**Setting the biaxial strain in the (0001) plane to hit a target volume per atom for SrCu5 (P6/mmm)**

The volume per atom of SrCu5 (P6/mmm) should come to 14.356 Å³, within 0.020 Å³. I searched for the biaxial strain in the (0001) plane that does this, using LDA in VASP 6.6.1. The calculations can only be done at -3, -2, -1 and 0 %, so those are the values to pick from.

I started at -1 %. That gave 14.627 Å³. The value so far is too high. We know that stretching a crystal usually gives it more volume. So I tried -3 % next. It gives 14.360 Å³. This lies within the tolerance of the target. The search took two runs.